**Selecting from crystals of two elements by maximum zone-centre phonon frequency without LO shift**

Which of 9 crystals of two elements has a maximum zone-centre phonon frequency without LO shift of 125.56 cm⁻¹, within 10.00 cm⁻¹? We calculated the maximum zone-centre phonon frequency without LO shift with TPSS in VASP 6.6.1, one candidate at a time.

The table below lists the mean nearest-neighbour distance of each candidate from earlier calculations.

| candidate | structure | mean nearest-neighbour distance (Å) |
|---|---|---|
| CdAg | CsCl type | 2.895 |
| ZrN | rock salt | 2.296 |
| ScN | rock salt | 2.256 |
| Mg2Ge | antifluorite | 2.764 |
| CdO | rock salt | 2.371 |
| LaSb | rock salt | 3.266 |
| CeN | rock salt | 2.517 |
| HfN | rock salt | 2.263 |
| TiN | rock salt | 2.123 |

The choice of candidates followed a trend from earlier results for crystals of two elements. In these, the maximum zone-centre phonon frequency without LO shift mostly falls as the mean nearest-neighbour distance rises.

1. The first calculation, for CdO, gives 262.21 cm⁻¹.
2. The value is too high. The next candidate, Mg2Ge, has a larger mean nearest-neighbour distance of 2.764 Å and gives 253.98 cm⁻¹.
3. To lower the result, we chose CdAg, whose mean nearest-neighbour distance is larger (2.895 Å). This gives 139.51 cm⁻¹.
4. The result exceeds the target. LaSb, with its larger mean nearest-neighbour distance of 3.266 Å, gives 121.71 cm⁻¹.

The target is met by LaSb, at 121.71 cm⁻¹.